For SiGeO4 (P2_1), the biaxial strain in the (100) plane is varied until the effective hole mass equals 2.63 mₑ within 0.01 mₑ. Each run is an r2SCAN calculation in VASP. The set of permitted settings is -3, -2, -1 and 0 %. Runs outside this set are not possible.

The first run, at 0 %, gives 2.70 mₑ.

First run at an extreme setting: value too high. Remaining settings are all on one side. Next run: -1 %, result 2.64 mₑ. The target of 2.63 mₑ is met within tolerance, and the search stops here.